### Search among crystals of four elements for a target effective hole mass

Sought: one of 13 crystals of four elements with an effective hole mass of 0.413 mₑ, within 0.100 mₑ. Candidates are calculated one at a time with LDA in SIESTA. All calculations used structures relaxed earlier with PBEsol. Earlier calculations give the band gap for each candidate, as follows.

```
candidate           band gap (eV)
NaLiNb2O6 (R3m)             2.372
CsNbWO6 (Imma)              2.666
Zn2CdHgTe4 (P3m1)           0.325
AlGa2In2P5 (R3m)            0.873
ScTaSn2O6 (Pmm2)            1.951
MgCd3Te2Se2 (P3m1)          0.343
ZnCd2HgS4 (Cm)              0.384
YScInN3 (Imm2)              1.057
Cs2Sn2BrCl5 (Cmmm)          0.460
Al2Ga2SiO8 (C2/m)           3.316
TaNbBi2O8 (Pm)              2.063
Li3TlH8N4 (I-4)             1.586
SrZrAl2O6 (P4/mmm)          1.694
```

The choice is guided by earlier results for crystals of four elements: a larger band gap usually comes with a larger effective hole mass.

For Al2Ga2SiO8, the first candidate, the effective hole mass is 3.175 mₑ. Too high. Next is a crystal with a smaller band gap: Cs2Sn2BrCl5, at 0.460 eV. It gives 0.057 mₑ. Following a linear estimate, the target should lie at a band gap of about 0.786 eV. No remaining crystal is closer to this than AlGa2In2P5, at 0.873 eV. Its result is 0.206 mₑ. Drawing a straight line through the two most recent results points to a band gap of roughly 1.447 eV. Among the candidates left, Li3TlH8N4 lies closest, at 1.586 eV, and its calculation returned 2.666 mₑ. The last two results, joined by a straight line, suggest a band gap of about 0.933 eV. The nearest candidate still available is YScInN3 at 1.057 eV. It gives 0.608 mₑ. The five runs ended without a result for 0.413 mₑ. No untried candidate has a band gap between 0.873 eV and 1.057 eV, the range in which the results and the search rule place the wanted crystal. The closest was YScInN3, with 0.608 mₑ.